Searching crystals of three elements for a target band gap

We search 9 crystals of three elements for one with a band gap of 4.1 eV, within 0.1 eV, computing candidates one by one with r2SCAN in the unnamed code. Geometries were relaxed with PBE before the runs reported here.

Known values of mean atomic mass for all candidates:

| candidate | structure | mean atomic mass (u) |
|---|---|---|
| KSbSe2 | P2/c | 80 |
| TiSe2O6 | P2_1/c | 34 |
| FeCoNi | P3m1 | 58 |
| HfSi3O8 | Pmm2 | 33 |
| LiAgF2 | R-3m | 38 |
| Sn3PbTe4 | Pm-3m | 134 |
| Nd2CuO4 | I4/mmm | 59 |
| InCuO2 | P3m1 | 53 |
| TiTaAl8 | P2/m | 44 |

The choice is guided by earlier results for crystals of three elements: where the mean atomic mass is higher, the band gap is mostly smaller.

The first candidate is KSbSe2, with a band gap of 1.4 eV. Since the result falls short, the next pick has a lower mean atomic mass: HfSi3O8 at 33 u, yielding 4.0 eV. Target met: HfSi3O8 yields 4.0 eV, using two runs in total.